Problem: for Ge7C (P-43m), which biaxial strain in the (111) plane brings the in-plane stress to 1.46 GPa within 0.30 GPa? Each trial is a PBEsol calculation in GPAW 26.7.0. Only the settings -1.6, -0.8, +0.8 and +1.6 % can be used for runs.

At +1.6 %, the first run gives 2.79 GPa.

So far the result is too high, and more stretching needs more tensile stress. This points to +0.8 %, which gives 1.45 GPa. The result meets the target 1.46 GPa within the tolerance, so no further run is needed.